## Setting the pressure of Zr (Pm-3m) by variation of volume per atom

The question addressed was at what volume per atom the pressure of Zr (Pm-3m) would be 2 GPa, with a tolerance of 1 GPa. It was answered by a series of RPBE calculations in the unnamed code. No settings other than 22.406, 23.424, 25.461, 26.48, 27.498 and 28.516 Å³ could be used for the runs.

The first run, at 26.48 Å³, gave −2 GPa. The current value was too low, and because a smaller volume means a higher pressure, the search turned to the side this implied. At 23.424 Å³ the result was 6 GPa. From a linear estimate based on the last two runs, the target was expected at about 25.0 Å³. The next run, at 25.461 Å³, gave 0 GPa. Although the settings 23.424 Å³ and 25.461 Å³ were neighbours whose results enclosed the target of 2 GPa, neither result fell within the tolerance. The nearest value, 0 GPa, came from 25.461 Å³. A linear estimate between the two put the target at about 24.8 Å³.